Here we search 11 crystals that contain aluminium for an effective hole mass of 0.34 mₑ, allowing 0.06 mₑ either way. Every calculation is an LDA run in VASP 6.6.1, made for one candidate before moving on.

The following table lists the minimum direct gap of the candidates, as found in earlier calculations.

```
candidate,structure,minimum direct gap (eV)
Al3BAs4,R3m,0.431
Al3Ga5N8,Pmm2,2.226
Y3Al5N8,Cmm2,1.184
AlGa2InS6,R3,1.210
Al3GaSb4,P-4m2,0.845
ScAlO3,C2/m,3.995
LaLuAl2O6,P-3m1,3.901
AlGa4As5,I-4,0.806
ZnAlBS4,I-4,2.969
Al2CS,P3m1,2.340
AlGaIn2As2P2,Pmm2,0.752
```

Previous results for crystals that contain aluminium suggest that a larger minimum direct gap generally accompanies a larger effective hole mass. The choice of candidate is guided by this.

1. Starting with LaLuAl2O6, the calculation gives 1.70 mₑ.
2. Since the value is too high, we choose Y3Al5N8, with a smaller minimum direct gap of 1.184 eV, and obtain 0.45 mₑ.
3. A straight line through the last two results puts the target at a minimum direct gap of about 0.945 eV. Of the candidates left, Al3GaSb4 (0.845 eV) comes nearest, and it gives 0.14 mₑ.

The search closes without a result. Both the rule used to choose candidates and the values computed so far point to a minimum direct gap in the interval from 0.845 eV to 1.184 eV, and no candidate left untested lies in it. Of the crystals examined, Y3Al5N8 came closest, at 0.45 mₑ.